Task: among 12 vanadium-doped crystals, find one with a gap between filled and empty levels of 1.229 eV, within 0.050 eV. I compute one candidate at a time, using r2SCAN+D3(BJ) in the unnamed plane-wave code. From previous calculations, the candidates have the following distances to the site's neighbours:

| candidate | crystal structure | defect | mean distance to neighbours (Å) |
|---|---|---|---|
| CdTe | P3_121 | V-doped, cell of 24 atoms | 2.8785 |
| TiS2 | CdI2 type | V-doped, cell of 27 atoms | 2.3797 |
| GeO2 | rutile | V-doped, cell of 24 atoms | 1.9101 |
| ZrHf3Se3S5 | Cm | V-doped, cell of 24 atoms | 2.4875 |
| SiO2 | rutile | V-doped, cell of 48 atoms | 1.8769 |
| SiS2 | Ibam | V-doped, cell of 36 atoms | 2.2093 |
| ZrSnSe2S2 | P3m1 | V-doped, cell of 24 atoms | 2.4950 |
| MgO | rock salt | V-doped, cell of 54 atoms | 2.1305 |
| GeS2 | P4_2/nmc | V-doped, cell of 24 atoms | 2.1959 |
| WMo3Se3S5 | Pm | V-doped, cell of 24 atoms | 2.3790 |
| HfTiO4 | I-4m2 | V-doped, cell of 30 atoms | 1.9483 |
| CaTiO3 | Pnma | V-doped, cell of 40 atoms | 1.9283 |

Previous results for vanadium-doped crystals link distance to the site's neighbours and gap between filled and empty levels. Those with a larger distance to the site's neighbours mostly have a smaller gap between filled and empty levels, and I choose on that basis.

I begin with V-doped GeS2 and get a gap between filled and empty levels of 0.816 eV. Too low a result was obtained, and the next candidate, V-doped HfTiO4, was picked for its smaller distance to the site's neighbours of 1.9483 Å. Its result is 0.000 eV. The result for V-doped HfTiO4 moved away from the target, against the rule of thumb. So the distance to the site's neighbours is not all that counts. I continue. A smaller distance to the site's neighbours should raise the value, so we try V-doped SiO2 (1.8769 Å) and find 1.344 eV. A straight line through the last two results puts the target at a distance to the site's neighbours of about 1.8830 Å. Of those left, V-doped GeO2 comes nearest, at 1.9101 Å. It gives 1.235 eV. This crystal meets the target. Done after four runs.